Selecting a crystal by maximum gap near the Fermi level from point defects in crystals that contain gallium

This section looks among 14 point defects in crystals that contain gallium for one whose maximum gap near the Fermi level lies within 0.06 eV of 0.69 eV. Each candidate was calculated in turn with LDA in GPAW.

Earlier calculations provide the following values of the distance to the site's neighbours for the candidates.

```
candidate   crystal structure                             defect  mean distance to neighbours (Å)
AgGaS2                  I-42d         Mg-doped, cell of 32 atoms                           2.4468
Ga6SeS5                     –  Zn-doped, sheet, cell of 36 atoms                           2.3182
GaIn3P4                 P-43m                           6.25% Te                           2.7767
Al4GaP5                   I-4         Se-doped, cell of 30 atoms                           2.4985
AlGa2InAs4                 Cm         Sn-doped, cell of 32 atoms                           2.6083
GaAlP2                     Cm                             25% Zn                           2.3161
Ga3As2P                  Imm2          S-doped, cell of 30 atoms                           2.4424
Ga3AlN4                 P-43m         Mg-doped, cell of 32 atoms                           2.0222
Al4GaAs5                 Imm2                             20% Ge                           2.4676
GaAlAs2                  P3m1         Be-doped, cell of 48 atoms                           2.2665
Al3GaP4                    Cc                            6.25% C                           2.0180
Al2GaAsP2               I-4m2                             25% Pb                           2.6864
Ga2AsP                  P-4m2         Sb-doped, cell of 32 atoms                           2.5492
AlGa2AsP2                P3m1          S-doped, cell of 24 atoms                           2.4381
```

Among point defects in crystals that contain gallium, a larger distance to the site's neighbours has mostly gone with a smaller maximum gap near the Fermi level in earlier results. This guided the choice of candidates. A first calculation for Se-doped Al4GaP5 gave 1.47 eV. With the result too high, a larger distance to the site's neighbours was called for, and GaIn3P4 with 6.25% Te (2.7767 Å) came next, giving 0.67 eV. With this result inside the tolerance, this crystal is the one sought, found after two runs.